### Tuning the mean nearest-neighbour distance of ZnCd3Se4 (Pm) through the strain along [100] under uniaxial stress

The aim of this part of the work was to locate the strain along [100] under uniaxial stress for which the mean nearest-neighbour distance of ZnCd3Se4 (Pm) equals 2.5427 Å within a tolerance of 0.0004 Å. The calculations were carried out with PET-OMAD-S in UPET 0.3.1. Since runs are possible only at 0, +0.8, +1.6 and +2.4 %, the answer is restricted to these values.

Starting at 0 %, we obtain 2.5391 Å.

It is known that stretching a crystal usually moves its atoms apart. As the current result was too low, this pointed to +1.6 % as the next setting, and the run there gave 2.5452 Å.

A straight line through the last two results reaches the target at about +0.94 %. The nearest available setting is +0.8 %, which gives 2.5424 Å.

This is close enough to the target of 2.5427 Å to fall within the tolerance, which ended the search.

The table below lists all of the runs described above in the order in which they were performed.

| strain (%) | mean nearest-neighbour distance (Å) |
|---|---|
| 0 | 2.5391 |
| 1.6 | 2.5452 |
| 0.8 | 2.5424 |